## Biaxial strain in the (0001) plane needed for the target density of NbW2MoS8 (P3m1)

The task is to find the biaxial strain in the (0001) plane giving NbW2MoS8 (P3m1) a density of 6.22 g/cm³, to within 0.01 g/cm³. Runs are done with r2SCAN+D3(BJ) in VASP 6.6.1. Calculations can be run at -1.5, -1, -0.5 and 0 % and at no other settings.

Starting at 0 % gives 6.17 g/cm³.

So far the result is too low, and stretching a crystal usually lowers its density. The search therefore moves to −0.5 %, giving 6.22 g/cm³.

That lies within tolerance of the target of 6.22 g/cm³. The search ends after two runs.